Question: which of the 12 films that contain phosphorus has an electron affinity of 4.76 eV, within 0.04 eV? I calculate the electron affinity with PBEsol in the unnamed code, one candidate at a time.

For each candidate the band gap is already known from earlier calculations, as follows.

| candidate | crystal structure | film | band gap (eV) |
|---|---|---|---|
| ThHfAg2P2O2(100) | – | 8 Å, Hf at the surface | 0.24 |
| AlGaAsP(010) | Cm | 5.9 Å | 0.29 |
| In5P3N2(11-20) | R3m | 7.8 Å | 0.70 |
| GaIn3P4(010) | Cm | 8.2 Å | 1.25 |
| GaIn2P3(11-20) | P3m1 | 6.1 Å | 0.52 |
| Ga5AsP4(11-20) | R3m | 3.9 Å | 1.71 |
| ZnSnAsP(010) | Cc | 4.1 Å | 0.92 |
| Si6P2N4O3(010) | – | 8 Å, P at the surface | 1.40 |
| Zn7Al7P5S7N2(11-20) | – | 13 Å, N at the surface | 1.69 |
| Ga2InP3(10-10) | P6_3mc | 10.2 Å | 1.00 |
| InP(110) | zinc blende | 22.8 Å | 0.86 |
| Al2InAsP2(11-20) | P3m1 | 10.0 Å | 0.93 |

Among films that contain phosphorus, a larger band gap has mostly gone with a smaller electron affinity in earlier results, so I let the band gap guide my choice.

First candidate: Ga5AsP4(11-20). Its electron affinity comes out as 3.80 eV.

The result is too low. Next is GaIn2P3(11-20), with a band gap of 0.52 eV, which is smaller. It gives 4.78 eV.

That is the one. I stop here.